Data on crystals that contain ruthenium: selection by degree of spin polarisation near the Fermi level

Among 8 crystals that contain ruthenium, a crystal with a degree of spin polarisation near the Fermi level of 45.2 %, within 2.0 %, is sought. Calculations with SCAN in VASP 6.6.1 are carried out for one candidate after another. Below, the mean atomic mass, already known for every candidate, is listed.

```
candidate                  mean atomic mass (u)
TaRuC2 (P4/mmm)                              77
AgRu (WC type)                              104
BaRuO3 (cubic perovskite)                    57
CdNi2Ru (Heusler)                            83
CoRu (CsCl type)                             80
Hf2RuSiN4 (Pmmm)                             68
Sr2HfRuO6 (P4/mmm)                           55
FeRu (CsCl type)                             78
```

A trend known from earlier results for crystals that contain ruthenium was used: a higher mean atomic mass mostly goes with a lower degree of spin polarisation near the Fermi level.

The calculation for the first candidate, FeRu, yields 27.7 %. With the result too low, Hf2RuSiN4 is taken next, as its mean atomic mass of 68 u is lower. It gives 44.8 %. The target of 45.2 % is matched within the tolerance by this crystal, and the search was closed after two runs.